Task: find the share of La replaced by Sc at which the longitudinal speed of sound of LaLuS3 (Pnma) reached 4.171 km/s, within 0.030 km/s. Calculations were run with PET-OMAD-S in UPET 0.3.1. Settings available for the runs: 25, 50, 75 and 100 %. Nothing in between could be run.

The first run, at 75 %, gave 4.233 km/s. Since the value was too high and one run gave no direction, the next run was placed at 100 %. Result: 4.690 km/s. Since the last step had gone the wrong way, a run on the other side, at 50 %, was made next. It gave 4.169 km/s. This result was close enough to the target of 4.171 km/s, within the tolerance, and the search was finished.